Finding the pressure at which BiSbTe3 (P2/m) reaches a target volume per atom

The aim is the pressure that brings the volume per atom of BiSbTe3 (P2/m) to 34.281 Å³, within 0.070 Å³. Calculations with rVV10 in the unnamed plane-wave code answer this. Calculations are available only at 0, 0.5, 1 and 1.5 GPa.

At 0 GPa, the first run yields 35.195 Å³. The value so far is too high. Since pressure lowers the volume per atom, the next setting is 1 GPa, which gives 34.270 Å³. This meets the target within tolerance, which ends the search. Interpolation between the runs places exactly 34.281 Å³ at about 0.988 GPa.